Which of the crystals of the Cu3Au type has the elastic constant C11 we need

This search covers 13 crystals of the Cu3Au type and looks for an elastic constant C11 of 155.1 GPa within 10.0 GPa, using PBEsol as implemented in VASP 6.6.1 for one candidate after another. The following table collects the mean nearest-neighbour distance of the candidates from earlier calculations.

| candidate | mean nearest-neighbour distance (Å) |
|---|---|
| TiPd3 | 2.7336 |
| InAu3 | 2.9375 |
| Mn3Sb | 2.6577 |
| MgGa3 | 2.9299 |
| TaFe3 | 2.5645 |
| TaCo3 | 2.5371 |
| MgIn3 | 3.2304 |
| LiAu3 | 2.8167 |
| PtRu3 | 2.6858 |
| MnCu3 | 2.5706 |
| Ni3Sb | 2.6029 |
| CoPd3 | 2.6858 |
| ZrIr3 | 2.7827 |

Among crystals of the Cu3Au type, a larger mean nearest-neighbour distance mostly goes with a lower elastic constant C11, according to earlier results. This tells us where to look first.

We begin with TaCo3 and obtain 413.1 GPa. To bring the value down we choose a larger mean nearest-neighbour distance: InAu3 has 2.9375 Å and gives 159.2 GPa. That is close enough to 155.1 GPa, and this crystal is the one we were after.